Task: find the biaxial strain in the (11-20) plane at which the density of HfMoN2 (P-6m2) reaches 11.49 g/cm³, within 0.01 g/cm³. Each trial is an optB88-vdW calculation in CP2K. The settings that can be run are 0, +0.5, +1 and +1.5 %, and nothing in between.

A first calculation at 0 % yields 11.56 g/cm³. So far the result is too high, and it is known that stretching a crystal usually lowers its density. The search therefore continues with +1 % and obtains 11.42 g/cm³. Drawing a straight line through the last two results gives an estimate of about +0.50 %. We run at +0.5 %, the nearest available setting, and get 11.49 g/cm³. This result lies within the tolerance, and the search ends here.